The question is at which biaxial strain in the (110) plane the Fermi velocity of Mn2Al (I4/mmm) reaches 2.164 ×10⁵ m/s, within 0.006 ×10⁵ m/s. Calculations with WC in Quantum ESPRESSO are used to answer it. The structures used here are those obtained from a relaxation with r2SCAN. It should be recorded that runs were possible at -1, -0.5, 0, +0.5 and +1 % and at no other settings.

The initial run at +1 % returned 2.082 ×10⁵ m/s. Because the first run was made at the extreme setting and its result was too low, the search can proceed in one direction only. The run at +0.5 % followed and gave 2.102 ×10⁵ m/s. A straight line through the last two runs reaches the target at about −1.05 %. The nearest available setting, −1 %, gave 2.183 ×10⁵ m/s. The last two results, joined by a straight line, indicate roughly −0.65 %. At −0.5 %, the closest setting, the result was 2.153 ×10⁵ m/s. The target of 2.164 ×10⁵ m/s is bracketed by the results for −1 % and −0.5 %, which are neighbours among the available settings. Both miss the tolerance, so no setting is accepted. The result for −0.5 % is the closest, at 2.153 ×10⁵ m/s. By linear interpolation the target would be reached at about −0.68 %.